### Which biaxial strain in the (0001) plane brings ZrSiC2 (R3m) to the target volume per atom?

Here we search for the biaxial strain in the (0001) plane at which the volume per atom of ZrSiC2 (R3m) equals 13.39 Å³ to within 0.03 Å³, using PBEsol in VASP 6.6.1. Calculations are only available at the following settings: 0, +1.2, +2.4 and +3.6 %.

Our first run is at 0 % and gives 13.16 Å³.

With the value too low at this point, the physics helps: stretching a crystal usually gives it more volume. Following that, the next setting is +1.2 %, which gave 13.39 Å³. This is close enough to the target of 13.39 Å³, and the search ends after two runs.